Screening crystals that contain niobium for a crystal with a given formation energy

We want to find, among 10 crystals that contain niobium, one whose formation energy is −1.079 eV/atom to within 0.040 eV/atom. Each candidate is calculated in turn with LDA in GPAW.

The following table gives the mean nearest-neighbour distance of the candidates, as found in earlier calculations.

```
candidate	structure	mean nearest-neighbour distance (Å)
TaNbP2	P3m1	2.38
ZrNbN2	P4/mmm	2.21
NbMo3	P4/mmm	2.72
Nb3AlPtMo3	Pmm2	2.56
NbCoSi	half-Heusler	2.40
TaNb2Ru2W	P4mm	2.70
NbAlIr2	P4/mmm	2.62
TiNbRu2	Heusler	2.66
Nb2Cr2SiC3	P3m1	2.13
Nb2CS2	P-3m1	2.31
```

The choice is guided by a trend seen in earlier results for crystals that contain niobium: a larger mean nearest-neighbour distance mostly comes with a higher formation energy.

1. The first candidate is TiNbRu2, and its formation energy comes out as −0.449 eV/atom.
2. Being above the target, this points to a smaller mean nearest-neighbour distance, so we try NbCoSi at 2.40 Å. It yields −0.750 eV/atom.
3. The value lies above the target, so the next candidate should have a smaller mean nearest-neighbour distance. We choose Nb2CS2 (2.31 Å) and obtain −1.075 eV/atom.

The result agrees with −1.079 eV/atom within the tolerance, so this is the crystal that was sought.